Which of these 12 crystals of three elements reaches a mean nearest-neighbour distance of 2.182 Å within 0.030 Å? Running them in turn with MACE-MPA-0 in MACE 0.3.16. Mean atomic mass for all candidates, known beforehand:

| candidate | mean atomic mass (u) |
|---|---|
| CoNi7Si4 (P-3m1) | 48.51 |
| Hf2AlSi2 (Immm) | 88.03 |
| SrSnO3 (Cmcm) | 50.87 |
| TbNiSb (half-Heusler) | 113.13 |
| Co2Si3Ge (Pn-3m) | 45.79 |
| YbZrSi2 (Amm2) | 80.11 |
| SrCa2Te3 (C2/m) | 91.76 |
| Pt2SiGe (P4/mmm) | 122.72 |
| Mn2CoSb (F-43m) | 72.64 |
| SnSiO4 (P4_122) | 35.13 |
| Hf3NbO8 (Cmmm) | 63.03 |
| ScGaN2 (Pna2_1) | 35.67 |

Earlier results on crystals of three elements: mean atomic mass and mean nearest-neighbour distance mostly rise together. A higher mean atomic mass usually means a larger mean nearest-neighbour distance. This guides which candidate to try.

Began with SnSiO4, which gives 1.718 Å.

Under target, so higher mean atomic mass next. Candidate Mn2CoSb, mean atomic mass 72.64 u. Result: 2.609 Å.

From the last two results, a straight line points to a mean atomic mass of about 54.66 u. Ran SrSnO3 (50.87 u): 2.193 Å.

This is the one. We stop here.